**Tuning the minimum direct gap of ZrHfS4 (P-3m1) by strain along [1-100] under uniaxial stress**

For ZrHfS4 (P-3m1), the strain along [1-100] under uniaxial stress is varied until the minimum direct gap comes to 2.572 eV within 0.004 eV. Method: HSE06@PBE, program: GPAW. The crystal structures had been relaxed beforehand with PBE+D3(BJ). Runs are possible only at the following settings: -2.4, -1.6, -0.8 and 0 %.

A first run at -1.6 % gives 2.543 eV. Below target. To learn the direction, 0 % is tried next: 2.595 eV. By a straight line through the two latest results, the target lies at about -0.71 %. The run at -0.8 %, nearest to it, gives 2.571 eV. The value is within the tolerance, and the search was stopped here, after three runs.

The table below lists each run described above, in the sequence in which it was made.

| strain (%) | minimum direct gap (eV) |
|---|---|
| -1.6 | 2.543 |
| 0 | 2.595 |
| -0.8 | 2.571 |